The aim is to find the biaxial strain in the (0001) plane at which Co5Cu (P-3m1) has a mean nearest-neighbour distance of 2.467 Å, to within 0.002 Å. Each trial setting is calculated with MEAM using LAMMPS. Runs are available at -1.6, -0.8, 0, +0.8 and +1.6 % and at no other settings.

The search opens with a run at 0 %, which gives 2.497 Å. The value obtained so far is too high. Since stretching a crystal usually moves its atoms apart, the next run uses -1.6 %, which gives 2.466 Å. The result is close enough to the target of 2.467 Å, and no further runs are needed.